**Search over pressure for a target electronic permittivity in Rb2S (antifluorite)**

Calculations with PBEsol in ABINIT were run to find the pressure that brings the electronic permittivity of Rb2S (antifluorite) to 3.57, within 0.01. Calculations can only be run at 0, 2, 4, 6 and 8 GPa.

Starting at 0 GPa, the calculation yields 3.27. A value that is too low, from a first run at an extreme setting, leaves settings on one side only. Next in line was 2 GPa, which gave 3.34. The last two runs, joined by a straight line, point to about 8.6 GPa. Taking the nearest setting, 8 GPa, gives 3.57. With this, the search is complete after three runs.